### Search over biaxial strain in the (0001) plane for a target volume per atom of HfAsI (P3m1)

Target: a volume per atom of 28.165 Å³ (tolerance 0.090 Å³) for HfAsI (P3m1), to be reached by adjusting the biaxial strain in the (0001) plane. Method PBE+D3(BJ), code VASP. The choice of setting is restricted to -2, -1, 0, +1 and +2 %.

A first calculation at +1 % yields 27.706 Å³. Stretching a crystal usually gives it more volume. With the value too low, +2 % is the next setting, and it yields 28.147 Å³. This is within the tolerance, and the search ends after two runs.